Finding the pressure that gives VZn3 (Cu3Au type) a target minimum optical phonon frequency

At which pressure does the minimum optical phonon frequency of VZn3 (Cu3Au type) come to 166.7 cm⁻¹, within 0.8 cm⁻¹? Calculations with PBEsol in VASP 6.6.1 answer the question. For this question, the data set offers runs at 0, 2, 4 and 8 GPa and nowhere else.

The search begins at 0 GPa, which gives 160.9 cm⁻¹. The search opens at the extreme setting, and the result falls short of the target. Settings on one side are all that is left, and the next run, at 2 GPa, yields 166.2 cm⁻¹. The result is close enough to the target, and no further run is needed.